**Searching crystals that contain sodium for a given mean nearest-neighbour distance**

We search 12 crystals that contain sodium for a mean nearest-neighbour distance of 1.93 Å, within 0.04 Å, calculating one candidate after another with PBEsol in the unnamed code.

This table gives the known mean atomic mass for every candidate.

| candidate | mean atomic mass (u) |
|---|---|
| NaBiO3 (R3c) | 55.99 |
| CsNaOs4O12 (I-4m2) | 61.60 |
| Na2IrO3 (C2/m) | 47.70 |
| NaMnP (P4/nmm) | 36.30 |
| NaAlGa (P4/nmm) | 39.90 |
| NaSbO3 (R-3) | 38.55 |
| NaSb (P6_3/mmc) | 72.38 |
| K3NaSe2O8 (P-3m1) | 30.44 |
| NaNbO3 (R3m) | 32.78 |
| Na3Sb (P6_3/mmc) | 47.68 |
| Ba2NaRuO6 (Fm-3m) | 49.47 |
| NaC (Immm) | 17.50 |

In earlier results for crystals that contain sodium, the mean nearest-neighbour distance was mostly larger where the mean atomic mass was higher. This tells us which candidate to try next. We start with NaMnP: 2.47 Å. That is too high, so the next pick has a lower mean atomic mass: NaC, at 17.50 u. It gives 1.92 Å. So this crystal is the one we were looking for.